This search determines which of 11 crystals that contain selenium reaches a mean nearest-neighbour distance of 2.40 Å within 0.03 Å. The mean nearest-neighbour distance is obtained with PW91 in VASP 6.6.1, for one candidate per run. Candidates and their known mean atomic mass:

| candidate | structure | mean atomic mass (u) |
|---|---|---|
| CdSe | zinc blende | 96 |
| SnPbSe2 | P4/mmm | 121 |
| Mg2SeS | F-43m | 40 |
| ZrPbSeO2 | P4/mmm | 82 |
| PbSe | rock salt | 143 |
| CdHgSeS | R3m | 106 |
| Mg2Zn2SeS3 | P3m1 | 44 |
| CdPbSe2 | P4/mmm | 119 |
| Cd2SnPb2Se5 | R3m | 115 |
| Mg2SeS | P-4m2 | 40 |
| TiSe | CsCl type | 63 |

Among crystals that contain selenium, a higher mean atomic mass has mostly gone with a larger mean nearest-neighbour distance in earlier results. The next candidate is chosen on this basis. Run 1, CdHgSeS: 2.62 Å. Above target. Selecting a lower mean atomic mass: ZrPbSeO2, mean atomic mass 82 u, result 2.40 Å. The search is complete: the crystal sought has been identified after two runs.